**Finding the biaxial strain in the (001) plane at which Mn2SnS4 (Cmmm) reaches the wanted minimum direct gap**

The question was what biaxial strain in the (001) plane brings the minimum direct gap of Mn2SnS4 (Cmmm) to 0.83 eV, give or take 0.01 eV. I searched for the answer with r2SCAN in VASP. All structures had been relaxed with PBEsol first, and I used them as they were. I can't choose the setting freely. The runs can be done at -1.2, 0, +1.2 and +2.4 % and at no other values.

I started at 0 % and got 0.77 eV. Since the value was too low and one run says nothing about the direction, I checked -1.2 % too and found 0.73 eV. That moved away from the target. I switched to +1.2 %, on the other side, and got 0.81 eV. I was heading the right way but hadn't reached the target, so I tried +2.4 % next. The result was 0.87 eV. I could not find a setting within the tolerance. The target, 0.83 eV, lies between what I got for +1.2 % and for +2.4 %, which are next to each other in the list. +1.2 % is closer, with 0.81 eV, and linear interpolation suggests the target would be reached near +1.6 %.